## Strain along [001] under uniaxial stress needed for a target minimum direct gap in PbTiO3 (P4mm)

The question is which strain along [001] under uniaxial stress brings the minimum direct gap of PbTiO3 (P4mm) to 2.34 eV, within 0.01 eV. It is answered with PBEsol in GPAW. Values are available at -1.5, -0.75, 0, +0.75 and +1.5 %. Other settings have no entries.

The first run, at 0 %, gives 2.20 eV. Too low. A single run gives no direction, so we try -0.75 %. The result is 2.14 eV. A linear estimate from the last two runs gives about +1.75 %. We run at the nearest setting, +1.5 %, and get 2.34 eV. This matches the target of 2.34 eV within the tolerance. The search stops after three runs.